The question is which of 12 crystals of space group Imm2 that contain germanium has a maximum zone-centre phonon frequency without LO shift of 404.41 cm⁻¹, to within 20.00 cm⁻¹. The maximum zone-centre phonon frequency without LO shift is calculated for one candidate at a time with VASP at the PBEsol level.

For each candidate, the mean atomic mass is available beforehand, as shown below.

| candidate | mean atomic mass (u) |
|---|---|
| Si4GeC | 32.8 |
| Si3Ge | 39.2 |
| Si3GeSn2 | 65.7 |
| Ge2N2O | 37.9 |
| SiGe5 | 65.2 |
| Si2Ge | 42.9 |
| Si3Ge2Sn | 58.0 |
| Si9Ge | 32.5 |
| SiGe2 | 57.8 |
| Si4GePb | 65.4 |
| Si5Ge | 35.5 |
| Si2GeSnO8 | 31.3 |

Which candidate to try is decided with reference to crystals of space group Imm2 that contain germanium, for which earlier work shows that a higher mean atomic mass is mostly accompanied by a lower maximum zone-centre phonon frequency without LO shift. We begin with Si3Ge, which gives 488.30 cm⁻¹. The value lies above the target, and SiGe2, whose mean atomic mass of 57.8 u is higher, is tried next. The result is 401.95 cm⁻¹. This crystal therefore meets the requirement, and the search is complete.